At what strain along [001] under uniaxial stress does the mean nearest-neighbour distance of KTaO3 (cubic perovskite) reach 2.136 Å, to within 0.002 Å? We answer this with calculations using r2SCAN in VASP. Runs are available only at -4.5, -3, -1.5 and 0 %, and no intermediate settings may be used.

The first run, at 0 %, gives 2.163 Å. So far the value is too high. Since stretching a crystal usually moves its atoms apart, the next setting should lie on the side that corrects this, and we therefore try -1.5 %, which gives 2.150 Å.

If the last two results are joined by a straight line, the target falls at about -3.1 %. We calculate at -3 %, the available setting nearest to it, and get 2.136 Å. This is within the tolerance of the target, so the search ends here.

The runs discussed so far are gathered here, listed in the order in which they were performed.

| strain (%) | mean nearest-neighbour distance (Å) |
|---|---|
| 0 | 2.163 |
| -1.5 | 2.150 |
| -3 | 2.136 |